At what biaxial strain in the (100) plane does the density of MnCuSb (I-4m2) reach 6.983 g/cm³, within 0.010 g/cm³? This is determined by calculations with MACE-MPA-0 in MACE 0.3.16. Calculations are possible at -1, 0, +1 and +2 % and at no other settings.

At +2 %, the first calculation yields 6.850 g/cm³. The value obtained is too low. Physically, stretching a crystal usually lowers its density. The search accordingly proceeds to +1 %, with a result of 6.916 g/cm³. From a straight line through the last two points, about 0.0 % is expected to meet the target. The nearest setting is 0 %, and it gives 6.986 g/cm³. The result lies within the tolerance of the target value, so the search is complete after three runs.